At what strain along [100] under uniaxial stress does the minimum direct gap of ZrTi3O8 (Pm) reach 3.640 eV, to within 0.002 eV? We answer this with calculations using SCAN in VASP. The atomic positions and cell shapes come from an earlier relaxation with PBEsol. We can carry out runs at -2, -1, 0, +1 and +2 % and at no other settings.

Starting at 0 %, we find 3.618 eV. Too low, then. One point says nothing about direction, so we add a run at +2 % and obtain 3.548 eV.

A straight line through the last two runs reaches the target at about −0.6 %. The nearest setting available is −1 %, which gives 3.640 eV. We have our answer: −1 %, giving 3.640 eV. It took three runs to get there.

For reference, every run from the steps above is collected in the following table, in the order in which it was made.

<table>
<tr><th>strain (%)</th><th>minimum direct gap (eV)</th></tr>
<tr><td>0</td><td>3.618</td></tr>
<tr><td>2</td><td>3.548</td></tr>
<tr><td>−1</td><td>3.640</td></tr>
</table>